Which thickness of a film with (001) faces gives Hf2NbN3 (Immm) a density of states near the Fermi level of 0.707 states/eV per atom, to within 0.010 states/eV per atom? This is determined by calculations with PBE in SIESTA 5.4.2. The crystal structures had been relaxed beforehand with PBEsol. Only the settings 4.7, 9.5, 14.2 and 19 Å are available for runs.

A first calculation at 9.5 Å yields 0.511 states/eV per atom. Since one run cannot show the direction, and the value is below the target, the next run is at 4.7 Å. It yields 0.701 states/eV per atom. This is within the tolerance, and the search ends after two runs.